I looked for the volume per atom that brings the pressure of SrO (rock salt) to 5.8 GPa, within 0.6 GPa, using BLYP in VASP 6.6.1 and trying one setting after another. I should add that I can only run the calculations at 16.901, 17.349, 17.627, 17.711, 18.434 and 18.796 Å³ and at nothing in between.

The first run, at 18.796 Å³, gave −2.5 GPa. The value so far was too low, and since a smaller volume means a higher pressure, the next setting had to lie on the side that corrects this. I chose 18.434 Å³, which gave −1.1 GPa. On a straight line through the previous two points the target falls at about 16.650 Å³. Taking the nearest setting, 16.901 Å³, gave 6.9 GPa.

Because the target falls between the values at 16.901 Å³ and 18.434 Å³, the obvious next setting was 17.627 Å³, which gave 2.5 GPa. The results at 16.901 Å³ and 17.627 Å³ lie on either side of the target, so I ran 17.349 Å³, which sits between them. It came out at 4.1 GPa. No setting reached the target in the end. 16.901 Å³ and 17.349 Å³ are neighbours among the available settings, and 5.8 GPa lies between their results, yet neither result falls within the tolerance. The closer of the two is 16.901 Å³, with 6.9 GPa, and a straight line between them reaches the target at about 17.077 Å³.